Finding the biaxial strain in the (001) plane that gives PdPt3Mo2 (Pmm2) a set volume per atom

At which biaxial strain in the (001) plane does PdPt3Mo2 (Pmm2) reach a volume per atom of 15.734 Å³, within 0.020 Å³? EAM calculations in LAMMPS answer this. The calculations can be run at -1, 0, +1 and +2 % and at no other setting.

Start at 0 %, which gives 15.437 Å³. Stretching a crystal usually gives it more volume. With the value too low, the search moves to +1 %, which gives 15.579 Å³.

A linear estimate puts the target at about +2.1 %, so +2 % is next and gives 15.740 Å³. This is within the tolerance of the target, so the search ends.